**A search for a wanted elastic constant C11 among crystals of space group R-3m**

Which of 13 crystals of space group R-3m has an elastic constant C11 of 66 GPa, within 10 GPa? Calculations in MACE 0.3.16 with MACE-MPA-0 answer this, one candidate after another.

For each candidate, earlier calculations provide the volume per atom. The table collects these values.

| candidate | volume per atom (Å³) |
|---|---|
| Cu3Au3Sn2 | 17.34 |
| Li2ScTaIr4 | 14.72 |
| In2Fe4Co | 14.21 |
| Ni3Pd4 | 13.67 |
| Si3C | 15.01 |
| TiCo4W | 12.28 |
| Na7AgO4 | 20.90 |
| LaTlSe2 | 33.07 |
| Li3NbGa3O8 | 10.41 |
| Ti4AlN5 | 9.39 |
| Sc2AsS | 19.18 |
| In4AsP3 | 21.67 |
| Li4ZnP2 | 18.10 |

For crystals of space group R-3m, earlier results link volume per atom and elastic constant C11. When the volume per atom is larger, the elastic constant C11 is mostly lower. This guides the search.

The search begins with In2Fe4Co, which gives 234 GPa.

This is above the target. A larger volume per atom should help. In4AsP3 has a volume per atom of 21.67 Å³, and its result is 117 GPa.

Since the result is too high, the next candidate has a larger volume per atom. It is LaTlSe2, whose volume per atom is 33.07 Å³. The calculation gives 64 GPa.

The value meets the target of 66 GPa. The search ends with this crystal.